One at a time, 15 films with (110) faces are calculated with HSE06@PBE in GPAW until one shows an electron affinity of 0.79 eV, within 0.10 eV. The structures used here had been relaxed beforehand with PBE.

For each candidate, earlier calculations give the band gap shown in the table.

```
candidate,crystal structure,film,band gap (eV)
Pb2TeS(110),P4/mmm,9.5 Å,0.61
Mg2ZnCdO4(110),P4mm,4.4 Å,2.77
Ga5Bi2Sb3(110),–,"11 Å, Bi at the surface",0.80
LiI(110),rock salt,6.4 Å,4.08
Cs2PbCl6(110),Fm-3m,11.5 Å,2.55
Pb2SeS(110),P4mm,15.3 Å,1.18
Na2Se(110),–,"10 Å, Na at the surface",2.85
GaAs(110),zinc blende,8.1 Å,1.67
NaGe2N3(110),Cmc2_1,10.1 Å,3.13
LaOF(110),half-Heusler,8.2 Å,5.28
InAgS2(110),I-42d,8.4 Å,2.13
Na2Te(110),antifluorite,15.5 Å,2.74
LiBO2(110),I-42d,6.0 Å,6.96
HfSnO4(110),C2/m,11.3 Å,4.09
Al2O3(110),C2/m,5.7 Å,5.65
```

Earlier results for films with (110) faces show that those with a larger band gap mostly have a smaller electron affinity, which guides the choice among these candidates.

1. Calculated first, Pb2SeS(110) gives 3.58 eV.
2. Since the result is too high, the next candidate has a larger band gap. This is LaOF(110), at 5.28 eV, and it gives 0.80 eV.

The crystal thus meets the target within the tolerance, and the search ended.